**Tuning the strain along [1-100] under uniaxial stress to reach a chosen volume per atom in WMoTeSe3 (P3m1)**

Take WMoTeSe3 (P3m1). We change its strain along [1-100] under uniaxial stress until the volume per atom is 20.716 Å³, within 0.020 Å³. The calculations are SevenNet-l3i5+D3(BJ), done in SevenNet 0.13.0. The catch is that runs exist for -4.5, -3, -1.5 and 0 % and for nothing in between.

We start at 0 %. The result is 21.077 Å³. Right now we are too high. From physics, stretching a crystal usually gives it more volume. So the next run should use -1.5 %. That run gives 20.960 Å³. Draw a straight line through the last two runs. It hits the target at about -4.6 %. The nearest setting we can use is -4.5 %, and it gives 20.703 Å³. That is close enough to the target. The search took three runs.